I was looking for one among 12 crystals of three elements with a transverse speed of sound of 4.0 km/s, to within 0.1 km/s. Each candidate was calculated in turn in UPET using PET-MAD-S 1.6. The mean atomic mass of each candidate was already known and is listed below.

```json
[
  {"candidate": "NbCu2Pt", "structure": "P4/mmm", "mean atomic mass (u)": 103.8},
  {"candidate": "YAgGe", "structure": "P-62m", "mean atomic mass (u)": 89.8},
  {"candidate": "Nb2Mo3N5", "structure": "P-6m2", "mean atomic mass (u)": 54.4},
  {"candidate": "TaWMo4", "structure": "Cmme", "mean atomic mass (u)": 124.8},
  {"candidate": "HfTiSe4", "structure": "Pc", "mean atomic mass (u)": 90.4},
  {"candidate": "HfSn5C6", "structure": "P31m", "mean atomic mass (u)": 70.3},
  {"candidate": "Ag2SnBi", "structure": "P-6m2", "mean atomic mass (u)": 135.9},
  {"candidate": "Pb2SeS", "structure": "C2/m", "mean atomic mass (u)": 131.4},
  {"candidate": "WMoO6", "structure": "P4/mmm", "mean atomic mass (u)": 47.0},
  {"candidate": "SrZrAs2", "structure": "R-3m", "mean atomic mass (u)": 82.2},
  {"candidate": "Ca3GeSe4", "structure": "Pm-3m", "mean atomic mass (u)": 63.6},
  {"candidate": "ZrHfN2", "structure": "P3m1", "mean atomic mass (u)": 74.4}
]
```

Among crystals of three elements, earlier results showed mean atomic mass and transverse speed of sound mostly moving in opposite directions: a higher mean atomic mass usually meant a lower transverse speed of sound. This guided the choice.

The first candidate was HfSn5C6, and its transverse speed of sound came out as 3.2 km/s. That was too low, so I took a crystal with a lower mean atomic mass next: WMoO6, with a mean atomic mass of 47.0 u. It gave 4.5 km/s. From a linear estimate based on the last two results, the target corresponded to a mean atomic mass of roughly 56.0 u. The closest remaining candidate was Nb2Mo3N5, at 54.4 u, which gave 4.0 km/s. That matched the target of 4.0 km/s within the tolerance, which made this crystal the answer.